### Searching among crystals of space group Pm for a chosen Debye temperature

This section asks which of 13 crystals of space group Pm reaches a Debye temperature of 701.9 K, to within 20.0 K. Candidates are calculated one by one with MACE-MPA-0 in MACE.

Earlier calculations provide the mean nearest-neighbour distance of the candidates. The following table summarises them.

| candidate | mean nearest-neighbour distance (Å) |
|---|---|
| Na10In2Se7S | 2.75 |
| Ta2NbCN2 | 2.09 |
| Mg2ZnCdS4 | 2.43 |
| MnFe3B4 | 1.95 |
| Ni3CuAg2Sn2 | 2.61 |
| Fe3CoB4 | 1.96 |
| Mg6TeSe3S2 | 2.55 |
| K2Y2S3O | 2.66 |
| ZrSi3GeSnN8 | 1.82 |
| In3AsPN | 2.38 |
| Bi2SbAs5Te6 | 2.84 |
| ZnSiH2O4 | 1.37 |
| NiPd3Si2Ge2 | 2.42 |

Earlier results for crystals of space group Pm show that those with a larger mean nearest-neighbour distance mostly have a lower Debye temperature. This guides the choice of candidates.

Bi2SbAs5Te6 is calculated first. The result is 156.8 K. Since the result is too low, ZrSi3GeSnN8 is chosen next for its smaller mean nearest-neighbour distance of 1.82 Å. It yields 440.4 K. A result that is too low calls for a smaller mean nearest-neighbour distance. The candidate ZnSiH2O4 has 1.37 Å. It yields 713.9 K. This crystal is therefore the one that was sought.